We search for the biaxial strain in the (001) plane that brings the volume per atom of LaYTaNbO8 (P2) to 13.403 Å³, with a tolerance of 0.020 Å³. Each run uses PBE in CP2K 2026.2. The calculations can be set up for the following settings and no others: -0.75, 0, +0.75 and +1.5 %.

The search begins at +1.5 %, with a result of 13.526 Å³. So far the result is too high. We know that stretching a crystal usually gives it more volume. This points to 0 % as the next setting, which gives 13.275 Å³. A straight line through the last two points hits the target at about +0.76 %. At +0.75 %, the closest available, we obtain 13.399 Å³. This falls within the tolerance. The search is complete after three runs.